The task is to find, among 8 crystals that contain erbium, a crystal whose elastic constant C13 is 146 GPa within 4 GPa. I run SevenNet-0 in SevenNet for one candidate after another.

Here is the mean nearest-neighbour distance of each candidate, as known from previous calculations.

| candidate | structure | mean nearest-neighbour distance (Å) |
|---|---|---|
| LaErAsP | R3m | 2.897 |
| ErVC2 | R-3m | 2.211 |
| ErNbInC | P6_3mc | 2.476 |
| LiErAg2 | P4/mmm | 3.019 |
| ErTaS2O2 | R-3m | 2.287 |
| ErTaC2 | R-3m | 2.309 |
| ErMn2AlAs | I4mm | 2.544 |
| ErMnCoSi2 | I-4m2 | 2.453 |

I choose the candidates using a trend from earlier results: among crystals that contain erbium, the elastic constant C13 is mostly lower where the mean nearest-neighbour distance is larger.

My first calculation is for ErNbInC, which gives 95 GPa. The result is below the target. I therefore choose ErVC2, with a smaller mean nearest-neighbour distance of 2.211 Å, and get 145 GPa. This is the crystal I was looking for, so the search ends after two runs.